**Matching a target density of Si7Ge3 (Cm) through adjustment of the biaxial strain in the (100) plane**

The aim is to determine the biaxial strain in the (100) plane at which the density of Si7Ge3 (Cm) reaches 3.265 g/cm³ to within 0.010 g/cm³. The question is addressed through calculations with PBE in GPAW. Runs were possible at -2, -1, 0, +1 and +2 % only, and the discussion below is confined to these settings.

At +1 %, the initial calculation yields a value of 3.163 g/cm³. At 0 %, the calculation gives 3.212 g/cm³. This setting was selected because the preceding value was too low and because stretching a crystal usually lowers its density.

From the last two runs, a linear estimate gives about −1.1 %. Of the available settings, −1 % lies closest, and it yields 3.260 g/cm³. The result agrees with the target of 3.265 g/cm³ to within the tolerance, so no further runs are required.